## Finding the strain along [1-100] under uniaxial stress that gives HfSn3S8 (R-3m) the minimum direct gap we want

Our goal here is a minimum direct gap of 0.55 eV for HfSn3S8 (R-3m), within 0.01 eV. We vary the strain along [1-100] under uniaxial stress and calculate each setting with PBE in CP2K 2026.2. Here the calculations cover -1.5, -1, -0.5 and 0 % and no other settings.

Our first try is at 0 %, and it comes out at 0.66 eV. Starting at an end of the range, we get a value that is too high. That leaves one direction to search in. −0.5 % comes next and gives 0.62 eV. A straight line through the last two runs hits the target at about −1.37 %. The nearest setting we can use is −1.5 %, and it gives 0.55 eV. That falls inside the tolerance around the target, and we are done after three runs.

The table below lists every run from above, in the order we ran them.

| strain (%) | minimum direct gap (eV) |
|---|---|
| 0 | 0.66 |
| −0.5 | 0.62 |
| −1.5 | 0.55 |